Biaxial strain in the (0001) plane and the band gap of Mg3Al2O6 (R3m)

We seek the biaxial strain in the (0001) plane for which the calculated band gap of Mg3Al2O6 (R3m) equals 3.612 eV within 0.004 eV. All runs use PBEsol in VASP. Calculations are available only at the following settings: -1.6, -0.8, 0, +0.8 and +1.6 %.

At 0 %, the starting point, the result is 3.578 eV.

This is too low. One run does not show which direction to take, so a second run is made at -0.8 %, giving 3.601 eV.

Since the last step did not go far enough, the search proceeds to -1.6 %, where the result is 3.611 eV.

This agrees with the target of 3.612 eV to within the tolerance, which ends the search after three runs.